Calculations with HSE06 in Quantum ESPRESSO are used to find out at which biaxial strain in the (010) plane the minimum direct gap of Ba2ScNbO6 (Amm2) equals 2.55 eV, within 0.03 eV. A relaxation with PBEsol preceded these calculations and provided the crystal structures. Only the following settings are available for runs: -4.5, -3, -1.5 and 0 %.

The first run, at -3 %, gives 2.37 eV. The first value lies below the target. To learn which way to move, we add a run at -4.5 %, giving 2.20 eV. A straight line through the last two runs reaches the target at about -1.4 %. The nearest available setting is -1.5 %, which gives 2.57 eV. That is within the tolerance, and the search is complete.